**Target minimum direct gap of Ge2TeSe (Pmn2_1) and the biaxial strain in the (010) plane that yields it**

Using Quantum ESPRESSO with vdW-DF3-opt1, we locate the biaxial strain in the (010) plane at which Ge2TeSe (Pmn2_1) reaches a minimum direct gap of 0.543 eV to within 0.020 eV. The crystal structures come from a prior relaxation with r2SCAN+rVV10. The available settings are limited to -1.2, 0, +1.2 and +2.4 %.

We start at +2.4 % and obtain 0.717 eV. The result at the extreme setting exceeds the target, which leaves settings on a single side. Of these, 0 % is the next to run, and it returns 0.600 eV. From a straight line through the two most recent runs, the target lies at roughly -1.2 %. At -1.2 %, the closest available setting, we find 0.512 eV. None of the available settings gives a result within the tolerance. The results for the neighbours -1.2 % and 0 % enclose the target of 0.543 eV, and -1.2 % lies nearest with 0.512 eV. Interpolating linearly between them gives roughly -0.8 % for the target.

All runs from the procedure above appear in the following table in the order we carried them out.

```
strain (%)  minimum direct gap (eV)
2.4                           0.717
0                             0.600
-1.2                          0.512
```